Crystals that contain lead: looking for a suitable minimum direct gap

To find a crystal with a minimum direct gap of 0.421 eV (within 0.100 eV) among 16 crystals that contain lead, I ran PBE calculations in PySCF, one candidate after another. The structures had already been relaxed with PBEsol before any of these calculations.

The table below lists each candidate together with its mean atomic mass, known beforehand.

| candidate | mean atomic mass (u) |
|---|---|
| BaTi2PbO6 (Pmm2) | 53.6 |
| ZrAl2PbO6 (R32) | 44.8 |
| Pb5TeSe2S2 (R-3m) | 138.6 |
| HfPbO3 (cubic perovskite) | 86.7 |
| Pb3TeSeS (I4mm) | 143.4 |
| RbPbI2Br (P4/mmm) | 125.3 |
| Pb3TeSe2 (I4/mmm) | 151.2 |
| TiSnPb2O6 (Pmm2) | 67.7 |
| PbZrO3 (Amm2) | 69.3 |
| CsPbCl3 (Pnma) | 89.3 |
| Hf2SnPbO6 (P4/mmm) | 77.9 |
| CdPb3S4 (R-3m) | 107.8 |
| Sr2TiPbO6 (P4mm) | 52.6 |
| Pb2SeS (R-3m) | 131.4 |
| Ge3PbTe2Se2 (C2/m) | 104.8 |
| Cs2SnPbCl6 (P4/mmm) | 80.4 |

For crystals that contain lead, previous results suggest that where the mean atomic mass is higher, the minimum direct gap is mostly smaller. I let that guide the search.

The first candidate was BaTi2PbO6, with a minimum direct gap of 2.103 eV.

Since the result is above the target, I picked CdPb3S4, whose mean atomic mass is higher, at 107.8 u. It came out at 0.597 eV.

That is too high, so the next candidate had a higher mean atomic mass: RbPbI2Br, at 125.3 u. It gave 0.994 eV.

So RbPbI2Br broke the rule of thumb by moving away from the target, and the mean atomic mass isn't all that matters. The search carries on from here. With the result too high, I turned to Pb3TeSeS, which has a higher mean atomic mass (143.4 u), and obtained 0.391 eV.

So this is the crystal in question, and the search ended after four runs.